Finding the biaxial strain in the (0001) plane at which In3AsP2 (P3m1) reaches a given in-plane stress

The problem is to find the biaxial strain in the (0001) plane at which the in-plane stress of In3AsP2 (P3m1) reaches -3.1 GPa, within 0.3 GPa. Calculations with LDA in GPAW 26.7.0 are used to answer it. The admissible settings for a run are -2, -1, +1 and +2 %. No other values can be treated.

Starting at -1 %, we obtain -1.5 GPa.
As the value found so far is too high and more stretching needs more tensile stress, the search continues with -2 %. The result at this setting is -3.1 GPa.
This agrees with the target within the tolerance, and the search concludes.